## Finding the biaxial strain in the (100) plane that gives AlGaCo2 (P4/mmm) a desired density

The question addressed here is at which biaxial strain in the (100) plane the density of AlGaCo2 (P4/mmm) reaches 7.51 g/cm³, within 0.01 g/cm³, and it is answered by PBE calculations in VASP 6.6.1. Calculations are available only at -0.8, 0, +0.8 and +1.6 %, so the answer can be given only in terms of these settings.

The search begins at 0 %, where the calculation yields 7.57 g/cm³. The value obtained so far is too high, and since stretching a crystal usually lowers its density, the next run was placed at +1.6 %, which gave 7.45 g/cm³.

A linear estimate from the two latest runs gives about +0.80 % for the target, and the nearest available setting, +0.8 %, produces 7.51 g/cm³. No further calculation is required, as this result already lies within the tolerance.